# The pressure at which ScAgF4 (P4/mmm) reaches the wanted lattice parameter a

Our aim was to tune the pressure until the lattice parameter a of ScAgF4 (P4/mmm) came within 0.010 Å of 3.784 Å. All runs were done in UPET with PET-OMat-S. The runs were limited to 0, 4, 8 and 16 GPa, so no other settings were available to us.

We started at 0 GPa and got 4.000 Å. Since pressure usually shortens the lattice parameters and our value was too high, it made sense to try 8 GPa next. That run gave 3.867 Å. The linear estimate from the last two runs is about 13.0 GPa. We used 16 GPa, the nearest available setting, which gives 3.780 Å. This is close enough to 3.784 Å, and we are done after three runs.